The thickness of a hydrogen-capped film with (111) faces at which Si (diamond) has a minimum direct gap of 1.56 eV (tolerance 0.01 eV) is determined from a series of PBEsol calculations with CP2K 2026.2. The calculations used structures previously relaxed with PBE. Calculations are available only at 9.5, 12.6, 15.8 and 19 Å.

The first run, at 19 Å, gives 1.52 eV. The value from the first run, taken at the outermost setting, was too low. This left one side of the range open, and 12.6 Å was tried next, with the result 1.61 eV. Since the results at 12.6 Å and 19 Å bracket the target, 15.8 Å is tried next and gives 1.56 eV. This is within the tolerance of the target, and the search ends.

The table below gives every run in chronological order.

| thickness (Å) | minimum direct gap (eV) |
|---|---|
| 19 | 1.52 |
| 12.6 | 1.61 |
| 15.8 | 1.56 |